Target: density of 9.1 g/cm³, within 0.3 g/cm³, among 12 crystals of four elements. Method r2SCAN+rVV10, program VASP 6.6.1, one candidate per run.

Known mean atomic masses of the candidates:

| candidate | mean atomic mass (u) |
|---|---|
| Co2NiPtGe4 (Pm) | 83 |
| TlMo2BiO6 (Pmm2) | 70 |
| SrLaAlO4 (I4mm) | 45 |
| Ba2TiPbO6 (P4mm) | 63 |
| PtSiSnC (R3m) | 88 |
| Ba2TiPbO6 (P4/mmm) | 63 |
| CuAgSi4N6 (P-6m2) | 31 |
| Nb2WMoS8 (Pmm2) | 60 |
| H4CN2O (P-42_1m) | 8 |
| ScGe2SbSe5 (P3m1) | 79 |
| Cs2CaH2Cl2 (P4/mmm) | 54 |
| Ga3In3WO12 (R3) | 49 |

Earlier results for crystals of four elements show that those with a higher mean atomic mass mostly have a higher density. This trend, which holds for crystals of four elements, was used to guide the choice.

First run, CuAgSi4N6: density 4.8 g/cm³.

Since the result is too low, TlMo2BiO6 follows, its mean atomic mass being higher at 70 u. It gives 8.9 g/cm³.

This matches the target within the tolerance, and the search ends with this crystal.